Among 9 copper-doped crystals, we look for one whose substitution energy is 2.28 eV, allowing 0.06 eV. Each candidate's substitution energy is calculated in turn using PBE in VASP.

Each candidate has already had its distance to the site's neighbours calculated, and these earlier results are summarised below.

```
candidate	crystal structure	defect	mean distance to neighbours (Å)
Na2ZnGeO4	C2/m	Cu-doped, cell of 32 atoms	2.1444
NbAl3Pt2	Pmc2_1	Cu-doped, cell of 24 atoms	2.7428
ZnCdO2	P3m1	Cu-doped, cell of 32 atoms	2.0462
Sr2NCl	R-3m	Cu-doped, cell of 28 atoms	2.1096
Ni3SnPbS2	R-3m	Cu-doped, cell of 28 atoms	2.6981
Li6ZnO4	P4_2/nmc	Cu-doped, cell of 44 atoms	2.0068
Zn2Al3GaO8	R-3m	Cu-doped, cell of 28 atoms	1.9910
ZnWO4	P2/c	Cu-doped, cell of 24 atoms	2.1244
AgInTe2	R3m	Cu-doped, cell of 28 atoms	2.6061
```

For copper-doped crystals, earlier results indicate that the distance to the site's neighbours and the substitution energy mostly move in opposite directions, with a larger distance to the site's neighbours going with a lower substitution energy. We let this guide the search.

We start with Cu-doped Na2ZnGeO4 and obtain a substitution energy of 1.89 eV.

That is too low, so the next candidate should have a smaller distance to the site's neighbours: Cu-doped Li6ZnO4, with 2.0068 Å, which gives 2.29 eV.

The search is thus finished after two runs, since this crystal is the one we set out to find.